Using r2SCAN-L in VASP, we look through 9 crystals of space group Cmmm one by one for a density of 12.6 g/cm³, within 0.4 g/cm³. Below, each candidate is listed with its known mean atomic mass.

\begin{tabular}{lr}
\hline
candidate & mean atomic mass (u) \\
\hline
NbW & 138 \\
HfMo2N & 96 \\
TiTaMo4 & 102 \\
AlWO4 & 46 \\
Si3GeO8 & 24 \\
TaRu & 141 \\
AlWS4 & 57 \\
HfW2N & 140 \\
AlWSe4 & 88 \\
\hline
\end{tabular}

Previous results for crystals of space group Cmmm point to a trend: a higher mean atomic mass mostly comes with a higher density. The search follows this trend. We start with HfW2N, which gives 15.8 g/cm³. This is above the target, so we move to a crystal with a lower mean atomic mass, namely TiTaMo4 (102 u), which gives 10.5 g/cm³. Too low, then, so we look for a higher mean atomic mass and pick NbW (138 u). The result is 13.6 g/cm³. Across three runs, nothing turned up. The results and the search rule together point to a mean atomic mass somewhere between 102 u and 138 u, and no remaining candidate has a value there. Of those calculated, NbW came closest, with 13.6 g/cm³.